# Finding the pressure that gives ZrHfO4 (Cmmm) the wanted volume per atom

For ZrHfO4 (Cmmm), I want to know at which pressure the volume per atom equals 12.347 Å³ to within 0.030 Å³. I run SevenNet 0.13.0 with SevenNet-0+D3(BJ) at a series of settings to find out. My runs are restricted to 0, 4, 8 and 12 GPa.

My first calculation was at 0 GPa. The result is 12.841 Å³.

The value so far was too high. Since pressure lowers the volume per atom, I moved to 8 GPa, on the side this points to, and obtained 12.362 Å³. This meets the target within the tolerance, so I concluded the search after two runs.